## Which of the silicon-doped crystals that contain nitrogen has the wanted substitution energy?

Which crystal has a substitution energy of 3.501 eV, within 0.200 eV? There are 11 silicon-doped crystals that contain nitrogen to choose from. We calculate the substitution energy for one at a time, with PBE in VASP. We already know the change in volume per atom of every candidate from earlier calculations. The values are as follows.

| candidate | crystal structure | defect | change in volume (%) |
|---|---|---|---|
| AlGaPN | R3m | Si-doped, cell of 28 atoms | 0.10 |
| Ga4P3N | P-43m | Si-doped, cell of 32 atoms | 3.74 |
| TiHgN2 | P3m1 | Si-doped, cell of 36 atoms | 4.19 |
| In3SbAsN | P3m1 | Si-doped, cell of 24 atoms | -1.06 |
| AlN | wurtzite | Si-doped, cell of 36 atoms | 4.94 |
| AlGaIn2N4 | I-4 | Si-doped, cell of 32 atoms | -0.79 |
| Al2Ga3N5 | I-4m2 | Si-doped, cell of 50 atoms | -0.23 |
| Na3BN2 | P2_1/c | Si-doped, cell of 24 atoms | 5.95 |
| Ga6AsN5 | P31m | Si-doped, cell of 36 atoms | -0.10 |
| ScAlGaN3 | P3m1 | Si-doped, cell of 36 atoms | -1.02 |
| YSc4N5 | R-3m | Si-doped, cell of 30 atoms | 4.43 |

To choose, we look at earlier results for silicon-doped crystals that contain nitrogen. There, a higher substitution energy mostly goes with a larger change in volume per atom. We start with Si-doped AlGaIn2N4. The result is -0.965 eV. The value falls short of the target. Next is Si-doped Ga4P3N, with a larger change in volume per atom, namely 3.74 %. The calculation gives 0.334 eV. The result lies below the target. So we turn to Si-doped AlN, which has a larger change in volume per atom of 4.94 %. Its value is 8.150 eV. Draw a straight line through the last two points. It meets the target near a change in volume per atom of 4.23 %. The closest remaining candidate is Si-doped TiHgN2 (4.19 %). The result is 3.491 eV. This matches the target of 3.501 eV, so this crystal is the answer.